The aim here is to find the biaxial strain in the (0001) plane at which ZnS (P6_3mc) has a mean nearest-neighbour distance of 2.3637 Å to within 0.0006 Å. We address this with PET-OMat-S in UPET 0.3.1. Runs are available at -1.2, 0, +1.2 and +2.4 % and at no other settings.

The first run, at −1.2 %, gives 2.3428 Å. The value so far is too low. Since stretching a crystal usually moves its atoms apart, the next run moved to 0 %, which gave 2.3585 Å. The direction was right, but the step was too small. A run at +1.2 % gives 2.3620 Å. We are closer now but not there yet, so we went on to +2.4 % and found 2.3636 Å. That result lies within the tolerance, and no further runs were needed. The search took four runs in total.